This memo tracks a search over 13 crystals that contain fluorine. Target mean nearest-neighbour distance: 2.17 Å, within 0.03 Å. Runs use rev-vdW-DF2 in Quantum ESPRESSO, one crystal at a time. The table lists the known mean atomic mass of each candidate.

```json
[
  {"candidate": "HgF", "structure": "rock salt", "mean atomic mass (u)": 109.8},
  {"candidate": "ZnSn2F6", "structure": "Immm", "mean atomic mass (u)": 46.3},
  {"candidate": "SnPbF4", "structure": "P4/nmm", "mean atomic mass (u)": 67.0},
  {"candidate": "BaSnF4", "structure": "P4/nmm", "mean atomic mass (u)": 55.3},
  {"candidate": "BaLiF3", "structure": "cubic perovskite", "mean atomic mass (u)": 40.3},
  {"candidate": "GeF2", "structure": "rutile", "mean atomic mass (u)": 36.9},
  {"candidate": "NbGaF8", "structure": "Cmmm", "mean atomic mass (u)": 31.5},
  {"candidate": "WPF", "structure": "P-6m2", "mean atomic mass (u)": 77.9},
  {"candidate": "NaF", "structure": "rock salt", "mean atomic mass (u)": 21.0},
  {"candidate": "HgF", "structure": "wurtzite", "mean atomic mass (u)": 109.8},
  {"candidate": "PbBrF", "structure": "P4/nmm", "mean atomic mass (u)": 102.0},
  {"candidate": "SF6", "structure": "Im-3m", "mean atomic mass (u)": 20.9},
  {"candidate": "AuSbF4", "structure": "Cmmm", "mean atomic mass (u)": 65.8}
]
```

For crystals that contain fluorine, earlier results show a trend: those with a higher mean atomic mass mostly have a larger mean nearest-neighbour distance. The search uses this.

1. Run 1 is HgF (wurtzite). The mean nearest-neighbour distance comes out at 2.43 Å.
2. Too high, so we look for a lower mean atomic mass. WPF has 77.9 u. It gives 2.41 Å.
3. The result is above target. We move to a lower mean atomic mass and pick ZnSn2F6 (46.3 u). Result: 2.15 Å.

This crystal fits the target 2.17 Å. The search ends here, after three runs.